### Looking through crystals that contain titanium for the right mean nearest-neighbour distance

To find which of 14 crystals that contain titanium has a mean nearest-neighbour distance within 0.030 Å of 2.211 Å, I calculated the candidates in turn with PBEsol, using VASP 6.6.1. These are the candidates, each with its known mean atomic mass:

| candidate | mean atomic mass (u) |
|---|---|
| Ti2CuW (P4/mmm) | 85.78 |
| CsTi2P2 (I4/mmm) | 58.12 |
| TiAgSi2 (P4/nmm) | 52.98 |
| Zr3Hf2Ti2N7 (C2/m) | 58.89 |
| Ti2PtW (P4/mmm) | 118.66 |
| TiTa2NbC4 (P2/m) | 68.84 |
| Ti2NbMo3 (Cmmm) | 79.42 |
| Ti2GeSnO8 (P3) | 34.59 |
| TiMoSi (I4_1md) | 57.30 |
| TiAu (CsCl type) | 122.42 |
| TiIr2W (P4/mmm) | 154.04 |
| TiZnRh2 (P4/mmm) | 79.77 |
| HfTiSi2Ge2 (C2) | 71.30 |
| Ti2TaIrO8 (Pmmm) | 49.74 |

Earlier results for crystals that contain titanium show that those with a higher mean atomic mass mostly have a larger mean nearest-neighbour distance, so I used that to guide my choice.

I started with TiIr2W, whose mean nearest-neighbour distance came out at 2.725 Å. That was too high. I tried Ti2CuW next, with a mean atomic mass of 85.78 u, which is lower, and found 2.678 Å. The result exceeded the target, and a candidate with a lower mean atomic mass was chosen, Ti2GeSnO8 at 34.59 u. This gave 1.784 Å. Following a straight line through the last two results, the target lies at a mean atomic mass of about 59.04 u. The nearest crystal left is Zr3Hf2Ti2N7 (58.89 u), and its result was 2.177 Å. Too low. Next I took TiTa2NbC4, whose mean atomic mass is higher (68.84 u), and got 2.198 Å. So this one fits, and I did not need to look further.